Finding the pressure that gives TaNbW2 (F-43m) a target Fermi velocity

The task is to find the pressure at which the Fermi velocity of TaNbW2 (F-43m) reaches 7.32 ×10⁵ m/s, within 0.03 ×10⁵ m/s. Each run is a PBEsol calculation in VASP 6.6.1. The set of permitted settings is limited to 0, 3, 6 and 12 GPa.

At 0 GPa, the first run yields 7.15 ×10⁵ m/s. With the first run at an end of the range and its value too low, only one direction is left to explore. The workflow continues with 6 GPa: 7.45 ×10⁵ m/s. From the last two runs, a linear estimate places the target at about 3.4 GPa. At 3 GPa, the nearest setting available, the result is 7.30 ×10⁵ m/s. The target of 7.32 ×10⁵ m/s is met within the tolerance after three runs.